## Screening of films with (001) faces that contain antimony for a target density of states near the Fermi level

The question addressed is which of 14 films with (001) faces that contain antimony has a density of states near the Fermi level of 0.55 states/eV per atom, within 0.02 states/eV per atom. The density of states near the Fermi level is calculated one candidate at a time with PBE in VASP.

Earlier calculations provide the mean nearest-neighbour distance of every candidate, as shown below.

| candidate | crystal structure | film | mean nearest-neighbour distance (Å) |
|---|---|---|---|
| LaSb(001) | – | 13 Å, La at the surface | 3.2308 |
| NiSb2(001) | Pnnm | 7.8 Å | 2.4850 |
| YScSb2(001) | – | 12 Å, Y at the surface | 2.9563 |
| LuScSb2(001) | – | 12 Å, Lu at the surface | 2.9511 |
| PdBiSb(001) | P-1 | 19.0 Å | 2.7900 |
| Cu2Sb(001) | P4/nmm | 6.1 Å | 2.6246 |
| ScSb(001) | rock salt | 11.8 Å | 2.9063 |
| PdSbS(001) | P2_13 | 6.3 Å | 2.4743 |
| Rh3Ge2Sb(001) | – | 10 Å, Sb at the surface | 2.4989 |
| NiSbS(001) | P2_13 | 6.0 Å | 2.3538 |
| AuSb2(001) | Pa-3 | 10.2 Å | 2.7465 |
| GdScSb2(001) | – | 12 Å, Gd at the surface | 2.9553 |
| In2Ni3Sb2(001) | C2/m | 15.4 Å | 2.5894 |
| Cu4GeSb(001) | – | 12 Å, Ge at the surface | 2.5624 |

In choosing candidates, use is made of earlier results for films with (001) faces that contain antimony, in which a lower density of states near the Fermi level was mostly found where the mean nearest-neighbour distance was larger.

A first calculation was made for Cu2Sb(001), giving 0.38 states/eV per atom. The value is too low. The search moves to a smaller mean nearest-neighbour distance. For NiSbS(001), with 2.3538 Å, the result is 0.70 states/eV per atom. A linear estimate from the last two results places the target near a mean nearest-neighbour distance of 2.4807 Å. The closest remaining candidate is NiSb2(001), at 2.4850 Å, for which 0.58 states/eV per atom was obtained. From a straight line through the last two points, the target is expected at a mean nearest-neighbour distance of about 2.5178 Å. The run was made for Rh3Ge2Sb(001), whose mean nearest-neighbour distance of 2.4989 Å is closest, giving 0.51 states/eV per atom. The search has been concluded without a match. On the basis of the results obtained so far and the rule used to guide the search, the wanted crystal is expected to have a mean nearest-neighbour distance between 2.4850 Å and 2.4989 Å, but none of the untried candidates falls in that range. The closest result, 0.58 states/eV per atom, was obtained for NiSb2(001).